Finding the biaxial strain in its plane that gives Cu2Sb2Se5 (single layer) a chosen work function

We want the biaxial strain in its plane at which Cu2Sb2Se5 (single layer) has a work function of 4.92 eV, with a tolerance of 0.01 eV. Each run is a PBE calculation in Quantum ESPRESSO 7.5. For this question, the set of allowed settings is fixed: -2, -1, 0, +1 and +2 %.

Starting at 0 %, the calculation gives 4.97 eV.

The result is too high, and one point does not give a direction. A second run at −2 % gives 4.86 eV.

A straight line through the last two runs reaches the target at about −0.9 %. The nearest available setting is −1 %, and it gives 4.92 eV.

This lies within the tolerance around the target, and the search is complete after three runs.